I search 12 crystals with the rock-salt structure for a Fermi velocity of 8.46 ×10⁵ m/s, within 0.20 ×10⁵ m/s. Each candidate gets its own PBE calculation in CP2K. The table below lists the mean atomic mass of each candidate, which is already known.

<table>
<tr><th>candidate</th><th>mean atomic mass (u)</th></tr>
<tr><td>NiSb</td><td>90.2</td></tr>
<tr><td>PtSe</td><td>137.0</td></tr>
<tr><td>TiSi</td><td>38.0</td></tr>
<tr><td>TiGe</td><td>60.2</td></tr>
<tr><td>ScS</td><td>38.5</td></tr>
<tr><td>WC</td><td>97.9</td></tr>
<tr><td>TiN</td><td>30.9</td></tr>
<tr><td>HfGe</td><td>125.6</td></tr>
<tr><td>YTe</td><td>108.3</td></tr>
<tr><td>ZrGe</td><td>81.9</td></tr>
<tr><td>CoO</td><td>37.5</td></tr>
<tr><td>MoN</td><td>55.0</td></tr>
</table>

For crystals with the rock-salt structure, earlier results show the mean atomic mass and the Fermi velocity mostly rising together. I use this to pick the next candidate.

TiN goes first, at 6.99 ×10⁵ m/s.

That is too low, so I take a crystal with a higher mean atomic mass next: MoN, whose mean atomic mass is 55.0 u. It gives 5.93 ×10⁵ m/s.

The value for MoN moves away from the target, which shows that the mean atomic mass is not the whole story. Since the result lies below the target, I pick NiSb, whose mean atomic mass is higher at 90.2 u. It gives 8.45 ×10⁵ m/s.

This meets the target 8.46 ×10⁵ m/s within the tolerance, and the search ends with this crystal.